# Screening crystals of space group P-4m2 for a chosen Young's modulus

The task: among 11 crystals of space group P-4m2, find one with a Young's modulus of 45.16 GPa, give or take 3.00 GPa. Each candidate is calculated separately with LDA, using GPAW.

Earlier calculations give the mean nearest-neighbour distance for each candidate, as listed here.

| candidate | mean nearest-neighbour distance (Å) |
|---|---|
| In2AsP | 2.5537 |
| ZnCdO2 | 2.0228 |
| Ga2AsP | 2.3826 |
| SiGe2Pb | 2.4886 |
| BeHgS2 | 2.2175 |
| InAlSb2 | 2.6821 |
| Al2AsP | 2.3836 |
| HgCdTe2 | 2.7711 |
| SiSnC2 | 1.9683 |
| InBSb2 | 2.4331 |
| ZnHg3Te4 | 2.7157 |

For crystals of space group P-4m2, earlier results show the mean nearest-neighbour distance and the Young's modulus mostly moving in opposite directions, so a larger mean nearest-neighbour distance suggests a lower Young's modulus. That guides our choice. Starting with SiGe2Pb, we get 82.89 GPa. That's above the target. Next is InAlSb2, whose mean nearest-neighbour distance is larger at 2.6821 Å, and it gives 67.71 GPa. Since the result exceeds the target, the next candidate has a larger mean nearest-neighbour distance. This is HgCdTe2 (2.7711 Å), which gives 41.53 GPa. A linear estimate from the last two results suggests a mean nearest-neighbour distance of roughly 2.7588 Å. We take ZnHg3Te4, whose mean nearest-neighbour distance of 2.7157 Å is nearest, and get 45.75 GPa. So this crystal is the one we were looking for.